For SnS2 (CdI2 type), I look for the isotropic strain that brings the volume per atom to 21.89 Å³, with a tolerance of 0.07 Å³. Each run is an r2SCAN+rVV10 calculation in the unnamed code. I can only run the calculation at the following settings: -2.15, -2.12, -1.71 and 0 %.

At 0 % the calculation gives 23.07 Å³. My result is too high at this point. Since a stretched lattice has more volume per atom, the next setting should be -2.12 %. It gives 21.64 Å³.

A straight line through the last two runs reaches the target at about -1.749 %. The nearest setting available is -1.71 %, which gives 21.91 Å³. The result is close enough to the target, so I end the search after three runs.